To find the strain along [001] under uniaxial stress that gives Si3Ge3C (Cm) a uniaxial stress of 2.200 GPa (within 0.300 GPa), I ran GPAW with PBEsol at several settings. The calculations can only be done at -2, -1, +1 and +2 %, so those are the values to pick from.

The starting point was +2 %, which gave 2.919 GPa. We are too high at this point. It is known that more stretching needs more tensile stress. That points to −1 %, which gives −1.317 GPa. The runs at −1 % and +2 % bracket the target. Next was +1 %, in between. That gave 1.519 GPa. Between +1 % and +2 % there is no other setting. The target of 2.200 GPa is between their results, yet neither is within the tolerance. So I stop here. The closest is +1 %, at 1.519 GPa. Interpolating gives about +1.5 %.